Objective: the pressure at which SrHfSb6 (Cm) has a density of 7.813 g/cm³, to within 0.080 g/cm³. Method: PBE as implemented in VASP 6.6.1. Calculations are available only at the following settings: 0, 1.5, 3 and 6 GPa.

The search starts at 0 GPa, giving 7.113 g/cm³. It is known that pressure raises the density. As the value so far is too low, the search moves to 3 GPa, which gives 7.625 g/cm³. Since the previous step was too small, the next setting is 6 GPa, with 8.029 g/cm³. The search terminates with no qualifying setting. Between the neighbouring settings 3 GPa and 6 GPa the result crosses the target of 7.813 g/cm³, but both values miss it by more than the tolerance. 3 GPa comes closest with 7.625 g/cm³, and linear interpolation locates the target at roughly 4.4 GPa.